We want to find the shear strain between [100] and [010] at which GaAlSb2 (Pmc2_1) has a minimum direct gap of 0.30 eV, allowing a tolerance of 0.01 eV. The calculations use PBE in VASP. The calculations are restricted to the following settings: 0, +1.8, +3.6 and +5.4 %.

At 0 %, the starting point, the result is 0.35 eV. With the first run at the extreme setting and its value too high, there is no room to move outward. The search proceeds with +3.6 % and obtains 0.24 eV. From a straight line through the latest two values, the target falls at roughly +1.6 %. Running the nearest setting, +1.8 %, gives 0.30 eV. The search is therefore complete after three runs.